Target: a density of 6.68 g/cm³ for HfTi3AlN3 (P-6m2), within 0.01 g/cm³. Setting varied: strain along [11-20] under uniaxial stress. Method: PET-OMat-S in UPET 0.3.1. Only the settings -2, -1, 0, +1 and +2 % can be used here, so any value in between has to be judged from these runs.

At +2 %, the result is 6.65 g/cm³.

The current value is too low, and stretching a crystal usually lowers its density. This points to +1 % as the next setting. The run gives 6.68 g/cm³. That meets the target within the tolerance, which ends the search after two runs.